# Finding a crystal with the wanted density of states near the Fermi level among crystals that contain vanadium

Which of these 12 crystals that contain vanadium has a density of states near the Fermi level of 0.75 states/eV per atom, within 0.02 states/eV per atom? I calculated the density of states near the Fermi level with PBEsol in VASP 6.6.1, one candidate at a time. Before these calculations, the structures had been relaxed with PBE.

The table below lists the mean atomic mass of each candidate, which was already known.

| candidate | mean atomic mass (u) |
|---|---|
| VTeO (Cmmm) | 64.8 |
| SrMgVO4 (I4mm) | 32.4 |
| TiVC2 (R-3m) | 30.7 |
| TaV2MoO6 (R3) | 47.5 |
| ZrV3N4 (Cmmm) | 37.5 |
| VMo3P4 (Pmm2) | 57.8 |
| VNiPt (Imm2) | 101.6 |
| TiVSi4 (Amm2) | 35.2 |
| ZrVN2 (Pmm2) | 42.5 |
| ScVC2 (R-3m) | 30.0 |
| V2GaAg4Si (R-3m) | 78.9 |
| Hf3VB4 (Pm) | 78.7 |

In earlier results for crystals that contain vanadium, the density of states near the Fermi level is mostly higher when the mean atomic mass is higher. This trend guides the choice. I started with ZrV3N4, which gives 0.71 states/eV per atom. To bring the value up I chose TaV2MoO6, with a higher mean atomic mass (47.5 u). It gives 0.42 states/eV per atom. The result for TaV2MoO6 moved away from the target, against the rule of thumb, so mean atomic mass is not all that counts. I continued the search. Since the result is below the target, I picked V2GaAg4Si, with a higher mean atomic mass of 78.9 u. Its result is 0.95 states/eV per atom. From a linear estimate over the last two runs, the mean atomic mass should be about 67.1 u. The closest remaining candidate is VTeO at 64.8 u, which gives 0.76 states/eV per atom. This crystal is the match, and the search is finished after four runs.